The question is which of 10 crystals that contain calcium reaches a band gap of 3.64 eV, within 0.20 eV. Candidates are calculated one after another using HSE06@PBE in GPAW. Relaxation was done separately, with LDA, ahead of these calculations. Candidates with their known mean atomic mass:

\begin{tabular}{lrr}
\hline
candidate & structure & mean atomic mass (u) \\
\hline
CaSnO3 & cubic perovskite & 41.36 \\
Sr2CaF6 & P-3m1 & 36.59 \\
Ca2HfSnO6 & P2\_1/c & 47.34 \\
CaMg3O8 & R-3 & 20.08 \\
CaZnO2 & P-4m2 & 34.36 \\
CaSnO3 & Pnma & 41.36 \\
Ba3CaO8 & R-3 & 48.34 \\
Ca2TaBiO6 & I4/m & 56.61 \\
CaF2 & fluorite & 26.02 \\
CaCdSn2O4 & Pm & 56.74 \\
\hline
\end{tabular}

Earlier results for crystals that contain calcium show that those with a higher mean atomic mass mostly have a smaller band gap. This guides the choice.

First candidate: CaSnO3 (cubic perovskite), with a band gap of 3.94 eV. Since the value is too high, Ca2HfSnO6 is tried next for its higher mean atomic mass of 47.34 u. It gives 6.42 eV. Contrary to the rule of thumb, Ca2HfSnO6 moved away from the target, so the mean atomic mass is not all that matters. The search continues. Since the value is too high, CaCdSn2O4 is tried next for its higher mean atomic mass of 56.74 u. It gives 1.54 eV. Linear estimate from the last two results: a mean atomic mass of about 52.69 u. Next is Ca2TaBiO6 (56.61 u), the closest left, with 3.62 eV. Found after four runs: this crystal is within the tolerance of the target value.